The aim is to find, among 12 crystals of space group C2/m, a crystal with a density of 4.6 g/cm³, to within 0.2 g/cm³. Each candidate is calculated in turn with r2SCAN+D3(BJ)-ATM in the unnamed code. For guidance, here is the mean atomic mass of each candidate, known beforehand.

| candidate | mean atomic mass (u) |
|---|---|
| TaAlO4 | 45 |
| CaC2 | 21 |
| Ti3Br2Cl4F6 | 37 |
| Nb2O5 | 38 |
| AlCl3 | 33 |
| Sn2O3 | 57 |
| Ca2Ge3O8 | 33 |
| Ba6NO3F2 | 77 |
| GaInCu2O4 | 47 |
| GaInAg2O4 | 58 |
| GaInAu2O4 | 80 |
| Y2ScInN4 | 49 |

I rely on a trend from earlier results for crystals of space group C2/m: those whose mean atomic mass is higher mostly have a density that is higher.

The first candidate is Y2ScInN4, and its density comes out as 6.2 g/cm³. That is too high, so I turn to a crystal with a lower mean atomic mass: Ti3Br2Cl4F6, at 37 u. It gives 2.7 g/cm³. From a straight line through the two latest results, the target lies near a mean atomic mass of 44 u. TaAlO4, with 45 u, is closest and gives 6.4 g/cm³. A straight line through the last two results puts the target at a mean atomic mass of about 41 u. Of those left, Nb2O5 comes nearest (38 u), and it gives 4.5 g/cm³. This crystal fits the requirement. Search complete.